## Screening films with (110) faces that contain copper for a target surface energy

Goal: among 10 films with (110) faces that contain copper, find one with a surface energy of 1.613 J/m² within 0.070 J/m². Each candidate is calculated in turn with r2SCAN using VASP.

The mean nearest-neighbour distance of each candidate is known from earlier calculations, as listed below.

| candidate | crystal structure | film | mean nearest-neighbour distance (Å) |
|---|---|---|---|
| TiCu2AgW(110) | I4mm | 3.8 Å | 2.539 |
| MgCuSb(110) | half-Heusler | 6.5 Å | 2.603 |
| AlNiCu(110) | I4mm | 10.3 Å | 2.422 |
| CuBr(110) | zinc blende | 4.0 Å | 2.355 |
| AlCuS2(110) | I-42d | 5.6 Å | 2.214 |
| GaCuSe2(110) | I-42d | 4.0 Å | 2.341 |
| CuCl(110) | zinc blende | 9.4 Å | 2.265 |
| Al3Cu2Ag(110) | P2/m | 4.8 Å | 2.405 |
| Al2CuIr(110) | Cmme | 8.6 Å | 2.505 |
| Ti2AlCu(110) | Pmmm | 6.9 Å | 2.658 |

Earlier results for films with (110) faces that contain copper show that those with a larger mean nearest-neighbour distance mostly have a higher surface energy. This guides the choice. First up: TiCu2AgW(110), with a surface energy of 1.772 J/m². With the value too high, AlNiCu(110) is tried next for its smaller mean nearest-neighbour distance of 2.422 Å. Result: 1.640 J/m². This crystal is the one sought, matching 1.613 J/m². The search ends after two runs.